**Which of the crystals of space group R3m that contain nitrogen has the wanted elastic constant C11?**

Here the question is which of 11 crystals of space group R3m that contain nitrogen reaches an elastic constant C11 of 439 GPa, give or take 20 GPa. The elastic constant C11 is computed for one candidate at a time, with PET-OMAD-S in UPET. The following table collects the formation energy of the candidates, as obtained in earlier calculations.

```
candidate   formation energy (eV/atom)
InBAsN                           -0.13
HgSnAsN                           0.43
GaInAsN                           0.16
ZnSnAsN                           0.15
CdSnAsN                           0.32
Al5As2PN2                        -0.51
ZrHfTi2N4                        -1.93
TiMoCN                           -0.87
ScAl2InN4                        -1.06
Al2Ga3AsN4                       -0.67
Y2ScInN4                         -1.40
```

We can use a trend from earlier results for crystals of space group R3m that contain nitrogen: those with a higher formation energy mostly show a lower elastic constant C11.

The first candidate is Y2ScInN4, and its elastic constant C11 comes out as 327 GPa. The result is too low. Going to a lower formation energy leads us to ZrHfTi2N4 (formation energy -1.93 eV/atom), with a result of 440 GPa. This crystal meets the target within the tolerance, and no further candidates need to be checked.